The question considered here is the share of V replaced by W at which Ti3V2Si3 (P6_3/mcm) attains a formation energy of -0.6753 eV/atom, with a tolerance of 0.0090 eV/atom. Calculations with PBE, carried out in GPAW, are used to answer it. Calculations are available only at 0, 25, 50, 75 and 100 %.

The search begins at 75 %, where the result is -0.6233 eV/atom.
The value is too high, and one run alone does not indicate the direction of change. A second run at 50 % is therefore made, giving -0.6741 eV/atom.
With this result inside the tolerance, the search is complete after two runs.